# Biaxial strain in the (110) plane as a control parameter for the minimum direct gap of Na3BrCl2 (I4/mmm)

Calculations with PBEsol in VASP are used to find the biaxial strain in the (110) plane at which the minimum direct gap of Na3BrCl2 (I4/mmm) is 4.391 eV, within 0.009 eV. Within the present scheme, calculations are possible exclusively at 0, +1, +2 and +3 %.

At 0 %, the first calculation yields 4.562 eV.
The search began at an extreme of the available settings. The value obtained there was too high, which leaves only settings on one side. Of these, +1 % is taken next and gives 4.503 eV.
A straight line through the last two runs reaches the target at about +2.9 %. The nearest available setting, +3 %, gives 4.390 eV.
With this result inside the tolerance, the search ends.

The table below lists every run from the preceding description, ordered by time of execution.

| strain (%) | minimum direct gap (eV) |
|---|---|
| 0 | 4.562 |
| 1 | 4.503 |
| 3 | 4.390 |